Calculations with r2SCAN, run in the unnamed plane-wave code, are used to find the biaxial strain in the (0001) plane that gives Hf3Al3C5 (P6_3/mmc) a strain normal to the plane of 0.5 % within 0.1 %. The available settings are limited to -2, -1, +1 and +2 %, and no runs can be made at other values.

The initial run at −2 % gives a value of 1.0 %. The value obtained is too high. Physically, a crystal that is stretched in a plane usually gets thinner across it. The search accordingly proceeds to +1 %, with a result of −0.5 %. The last two runs, joined by a straight line, point to about −1.0 %. At −1 %, the nearest setting available, the result is 0.5 %. This is within the tolerance, and the search ends here.